### Determination of the biaxial strain in the (11-20) plane at which GaIn3O6 (R3) attains a prescribed density

For GaIn3O6 (R3), the biaxial strain in the (11-20) plane is sought at which the density amounts to 6.956 g/cm³, with a tolerance of 0.020 g/cm³. Calculations with PET-MAD-S 1.6 in UPET serve to find it. The settings open to calculation are restricted to -2.4, -1.2, 0, +1.2 and +2.4 %.

A first calculation is made at -1.2 %, giving 7.233 g/cm³. Because the current result is too high and stretching a crystal usually lowers its density, the search proceeds to +1.2 %. The value found there is 7.037 g/cm³. If the last two runs are joined by a straight line, the target is reached at about +2.2 %. The nearest setting that can be used is +2.4 %, where the value is 6.946 g/cm³. Since this falls within the tolerance, the search is complete, three runs having been made.